Our task is to find the share of Hf replaced by Zr at which SrHfO3 (I4/mcm) has a volume per atom of 14.141 Å³, within 0.020 Å³. Calculations with SevenNet-0, run in SevenNet, will answer it. Only the settings 0, 25, 50, 75 and 100 % are open to calculation, and no values in between can be tried.

Starting at 75 %, we find 14.269 Å³.

The value is too high, but from one run we cannot tell the direction. So we try 25 %, which gives 14.038 Å³.

The last two points, joined by a straight line, reach the target at about 47 %. At 50 %, the nearest setting, the result is 14.152 Å³.

This meets the tolerance, and no further runs are needed.